Goal: find, among 13 crystals of space group Amm2, a crystal whose effective hole mass is 1.29 mₑ give or take 0.05 mₑ. Method: PBE, code: GPAW, one crystal per run.

For each candidate, the band gap is known from earlier calculations and is given in the following table.

| candidate | band gap (eV) |
|---|---|
| MgCd3Te4 | 0.956 |
| Zn3CdTe4 | 0.833 |
| GaTlTeSe | 0.492 |
| Si14GeSn | 0.434 |
| BaCaTi2O6 | 2.268 |
| KScTi2O6 | 2.534 |
| KLaHf2O6 | 3.551 |
| GeSnC14 | 1.850 |
| Sr2ZrSnO6 | 2.389 |
| Zn3CdSe4 | 0.833 |
| BaB2C6 | 0.414 |
| Zn3CdS4 | 1.564 |
| Ag4SeS | 0.656 |

To pick candidates we lean on earlier results for crystals of space group Amm2: those with a larger band gap mostly have a larger effective hole mass.

1. For Si14GeSn, the first candidate, the effective hole mass is 0.20 mₑ.
2. Below target, so we go to Sr2ZrSnO6, whose band gap is larger at 2.389 eV. Result: 1.42 mₑ.
3. Fitting a straight line to the last two results gives an estimated band gap of 2.181 eV. BaCaTi2O6, at 2.268 eV, is the best match left. It yields 1.31 mₑ.

That is close enough to 1.29 mₑ, and this crystal is the one we were after.